Calculations with PET-OMat-S+D3(BJ) in UPET 0.3.1 were used to find the biaxial strain in the (001) plane that brings the in-plane stress of In3AsP2 (Pmm2) to −0.9 GPa within 0.2 GPa. Within this data set, the setting takes the values -2, -1, +1 and +2 % only.

The search starts at −2 %, with a result of −1.6 GPa. The result is too low. The side of the next step is fixed by the fact that more stretching needs more tensile stress, and the run at −1 % gave −0.8 GPa.

With −0.8 GPa at −1 %, the target of −0.9 GPa is reached. The search took two runs. Exactly −0.9 GPa is expected at about −1.12 %, as interpolated between the runs.